# Volume per atom of Ga3InSe2S2 (P3m1) as a function of pressure

The pressure at which the volume per atom of Ga3InSe2S2 (P3m1) reaches 23.321 Å³, within 0.100 Å³, is sought by calculations with PBE+D3(BJ) in GPAW. The available settings are limited to 0, 1.5, 3 and 4.5 GPa.

A value of 24.276 Å³ results from the initial run at 0 GPa. Because pressure lowers the volume per atom, and the value so far is too high, the search was moved to 1.5 GPa. A value of 23.266 Å³ was found. The tolerance is met, and the search is concluded after two runs. Exactly 23.321 Å³ is estimated, by interpolation, to be reached at about 1.42 GPa.